The aim of this part of the work was to locate the share of O replaced by Se for which the gap between filled and empty levels of LiNbO2 (P6_3/mmc) equals 1.46 eV within a tolerance of 0.05 eV. The calculations were carried out with vdW-DF3-opt1 in Quantum ESPRESSO. Structural relaxation had been carried out separately with HSE06 before the properties were computed. Since runs are possible only at 0, 2.78, 6.25 and 25 %, the answer is restricted to these values.

The first calculation, at 6.25 %, gives 1.37 eV.

The value is below the target, but a single point cannot reveal which way to move, so a further calculation at 0 % was performed. It gives 1.68 eV.

The results at 0 % and 6.25 % enclose the target, and a run at 2.78 %, between these two, gives 1.61 eV.

No available setting reached the target of 1.46 eV within the tolerance. Although it lies between the results for the adjacent settings 2.78 % and 6.25 %, both miss it, with 6.25 % coming closest at 1.37 eV. A straight line between the two results would reach the target at about 4.9 %.